**Finding a crystal with a wanted band gap among crystals that contain indium**

The task is to find which of 13 crystals that contain indium comes to a band gap of 1.251 eV, allowing 0.090 eV. The candidates are calculated with G0W0@PBE in VASP, one at a time. Before these calculations, the crystal structures were relaxed with PBE, which is another method. Each candidate's mean atomic mass is known in advance and appears in the table below.

| candidate | structure | mean atomic mass (u) |
|---|---|---|
| YInN2 | P3m1 | 58 |
| ScGaInN3 | P3m1 | 45 |
| YAl2InO6 | R3 | 35 |
| GaInO3 | P6_3/mmc | 47 |
| ScAlInN3 | Cc | 38 |
| NaCaIn3P4 | P-43m | 59 |
| GaInBi2O6 | P-6m2 | 70 |
| GaIn2BN4 | Pm | 46 |
| CsHf2InO6 | P4/mmm | 70 |
| Al2GaInN4 | I-4 | 37 |
| GaInB2N4 | P-42m | 33 |
| Sc2AlGaIn2N6 | Cm | 42 |
| Sc3GaIn2N6 | R3 | 43 |

Among crystals that contain indium, the band gap has mostly been found to decrease as the mean atomic mass becomes higher in earlier results, so this helped decide which candidate to try next. Starting with Sc2AlGaIn2N6, the band gap comes out as 2.495 eV. Since the result is above the target, a crystal with a higher mean atomic mass is chosen next. This is YInN2, whose mean atomic mass is 58 u, and it gives 1.036 eV. Since the result is below the target, a crystal with a lower mean atomic mass is chosen next. This is GaInO3, whose mean atomic mass is 47 u, and it gives 2.482 eV. At this point the search has to end. The results so far, read together with the rule we followed, point to a mean atomic mass somewhere between 47 u and 58 u, but there is no candidate left to try in that interval. Of the three runs, the one for YInN2 came nearest, giving 1.036 eV.